In search of the right strain along [100] under uniaxial stress: the uniaxial stress of AlIn5As6 (Cm)

At which strain along [100] under uniaxial stress does the uniaxial stress of AlIn5As6 (Cm) reach 1.013 GPa, within 0.200 GPa? Calculations with PBE in the unnamed plane-wave code are used to answer this question. Within this study, a crystal can be computed at -3, -1.5, +1.5 and +3 % only.

An initial run is made at +3 %, and it gives 2.227 GPa.

It is well established that more stretching needs more tensile stress. As the current result was too high, the setting +1.5 % was the sensible next choice, and it returned 1.143 GPa. With this result inside the tolerance, the search is complete after two runs.